At what strain along [0001] under uniaxial stress does VMoN2 (P-3m1) reach a mean nearest-neighbour distance of 2.102 Å, within 0.001 Å? Calculations with r2SCAN in VASP can answer that, as follows. The set of settings is fixed at 0, +1, +2 and +3 %, and runs outside that set are not possible.

Starting at 0 %, the calculation gives 2.091 Å. Here it helps to recall that stretching a crystal usually moves its atoms apart. The value is currently too low, so the next run uses +2 % and gives 2.102 Å. That is within tolerance of the target, so the search stops here.